The aim here is to find the pressure at which W (bcc) has a Drude plasma energy of 8.002 eV, within 0.030 eV, using r2SCAN calculations in the unnamed code. No intermediate settings are available, as runs are limited to 0, 4, 8, 12 and 16 GPa.

We start at 0 GPa, which gives 7.510 eV. With the first run at the limit of the range giving too low a value, the remaining settings all lie on one side of it. Of these, 8 GPa is taken next. The result is 7.755 eV. A straight line through the last two runs reaches the target at about 16.1 GPa. The nearest available setting is 16 GPa, which gives 8.010 eV. The result is close enough to 8.002 eV, and the search stops here after three runs.